Calculations with UPET at the PET-OMat-S+D3(BJ) level were carried out candidate by candidate to find which of 12 crystals of two elements has a density of 6.416 g/cm³ within 0.100 g/cm³. For every candidate, the mean atomic mass was available beforehand and is given below.

| candidate | structure | mean atomic mass (u) |
|---|---|---|
| TeO2 | Pmc2_1 | 53 |
| SnO2 | Pbcn | 50 |
| HgI2 | Cmc2_1 | 151 |
| MoSi2 | P6_222 | 51 |
| GaS | R-3m | 51 |
| GaS | P6_3mc | 51 |
| YP5 | P2_1/m | 41 |
| PtS2 | CdI2 type | 86 |
| AsI3 | R-3 | 114 |
| CaF2 | fluorite | 26 |
| ZnO | zinc blende | 41 |
| BN | zinc blende | 12 |

Among crystals of two elements, a higher mean atomic mass has mostly gone with a higher density in earlier results, and the choice of candidates is guided by this.

Calculated first, GaS (P6_3mc) has a density of 3.942 g/cm³. The value lies below the target, and the next candidate, AsI3, has a higher mean atomic mass of 114 u. It yields 5.198 g/cm³. As the result is too low, HgI2 was taken next because of its higher mean atomic mass, 151 u, and it gives 6.459 g/cm³. With this result, the search has found the crystal it was looking for, after three runs.